We seek the biaxial strain in the (001) plane at which RbH (rock salt) has a density of 2.787 g/cm³, within 0.005 g/cm³. The answer comes from PBEsol calculations in GPAW. We can compute results at -0.75, 0, +0.75 and +1.5 %, and at no other setting.

A first run at -0.75 % gives 2.823 g/cm³.

A value that is too high calls for a change of setting. Since stretching a crystal usually lowers its density, the change went toward 0 %. This gave 2.787 g/cm³.

This is close enough to the target of 2.787 g/cm³. The search stops here.